Search for a specified minimum direct gap in crystals that contain beryllium

This section identifies which of 16 crystals that contain beryllium reaches a minimum direct gap of 1.4 eV to within 0.2 eV. Each candidate is calculated in turn with r2SCAN in the unnamed code. Earlier calculations give the volume per atom for every candidate, as listed in the following table.

| candidate | volume per atom (Å³) |
|---|---|
| BeGa2O4 (P2_1/m) | 11.23 |
| BeCd2Se3 (P3m1) | 24.81 |
| ZnBeSe2 (Pmn2_1) | 19.82 |
| Zn3Be2SeS4 (I-4m2) | 18.01 |
| BeAl2SiAs4 (I-42m) | 20.93 |
| Zn4BeSe5 (I-4) | 21.50 |
| BeO (wurtzite) | 6.85 |
| ZnBeTe2 (I-42d) | 25.42 |
| MgBeC4 (Cmmm) | 11.34 |
| ZnBeTe2 (Pmc2_1) | 25.50 |
| Zn3BeSeS3 (R3m) | 18.92 |
| ZnBeS2 (Pmc2_1) | 16.88 |
| MgBe3O4 (P3m1) | 8.06 |
| BeCdHgSe3 (P3m1) | 24.94 |
| BeSe (zinc blende) | 17.19 |
| BeHg2S3 (Imm2) | 21.40 |

Earlier results for crystals that contain beryllium show that those with a larger volume per atom mostly have a smaller minimum direct gap. This guides the choice of candidates.

We start with MgBe3O4, which gives 5.6 eV. Being above the target, the result calls for a larger volume per atom. The next candidate, BeAl2SiAs4 at 20.93 Å³, gives 1.5 eV. The search ends with BeAl2SiAs4, whose result of 1.5 eV agrees with 1.4 eV within the tolerance.